The search looks among 10 crystals that contain lanthanum for one with a maximum zone-centre phonon frequency without LO shift of 682 cm⁻¹ ± 20 cm⁻¹. Candidates are calculated one by one with r2SCAN in the unnamed code.

The candidates and their mean nearest-neighbour distances, as obtained in earlier calculations, are as follows.

```
candidate  structure  mean nearest-neighbour distance (Å)
LaRh3Si2      P6/mmm                               2.5725
KLaTi2O6      P4/mmm                               2.0984
La5Sb3      P6_3/mcm                               3.2594
La2YScO6      P2_1/c                               2.1831
La2AsClF2       P4mm                               2.6861
LaSO            Cmce                               2.2931
LaGaO3          R-3c                               2.0656
LaAu2Si2      I4/mmm                               2.6413
Cs2LiLaI6      Fm-3m                               3.2657
LaYAl2O6         R32                               1.9890
```

Within crystals that contain lanthanum, earlier results link a larger mean nearest-neighbour distance to a lower maximum zone-centre phonon frequency without LO shift in most cases. Candidates are chosen with this in mind.

1. For LaSO, the first candidate, the maximum zone-centre phonon frequency without LO shift comes out at 503 cm⁻¹.
2. Too low. Next is LaYAl2O6, whose mean nearest-neighbour distance is smaller at 1.9890 Å. Result: 767 cm⁻¹.
3. The last two results, on a straight line, place the target near a mean nearest-neighbour distance of 2.0869 Å. We take KLaTi2O6, the closest of the rest at 2.0984 Å, and obtain 746 cm⁻¹.
4. That is too high, so a crystal with a larger mean nearest-neighbour distance comes next: La2YScO6, with a mean nearest-neighbour distance of 2.1831 Å. It gives 635 cm⁻¹.

No untried candidate has a mean nearest-neighbour distance between 2.0984 Å and 2.1831 Å, the range that the results and the search rule point to. The search therefore ends without a result after four runs. The closest computed value was La2YScO6's, 635 cm⁻¹.